Searching among crystals with the Heusler structure that contain tungsten for a crystal with a prescribed density of states near the Fermi level

We search 10 crystals with the Heusler structure that contain tungsten for a crystal with a density of states near the Fermi level of 0.371 states/eV per atom, accepting deviations up to 0.030 states/eV per atom. Each candidate is calculated separately with r2SCAN in VASP.

For every candidate the mean atomic mass is known in advance, and it is given in the table below.

```
candidate  mean atomic mass (u)
Ni2WSn                    105.0
V2RuW                      96.7
TaFe2W                    119.1
RuWMo2                    119.2
AlFe2W                     80.6
Mn2AlW                     80.2
AlOs2W                    147.8
RuWSi2                     85.3
RuWGe2                    107.5
V2FeW                      85.4
```

In earlier results for crystals with the Heusler structure that contain tungsten, those with a higher mean atomic mass have mostly shown a higher density of states near the Fermi level too, and the selection of candidates relies on this.

The search starts with AlOs2W, whose density of states near the Fermi level is calculated to be 0.653 states/eV per atom. Because the last result is too high, we move to RuWMo2, whose mean atomic mass of 119.2 u is lower. The calculation yields 1.133 states/eV per atom. For RuWMo2 the result departs from the target instead of approaching it, so the mean atomic mass cannot be all that matters. The search goes on from here. To bring the value down toward the target, a crystal with a lower mean atomic mass is chosen next: Mn2AlW, at 80.2 u, which gives 0.381 states/eV per atom. This crystal thus meets the target within the tolerance, which concludes the search after three runs.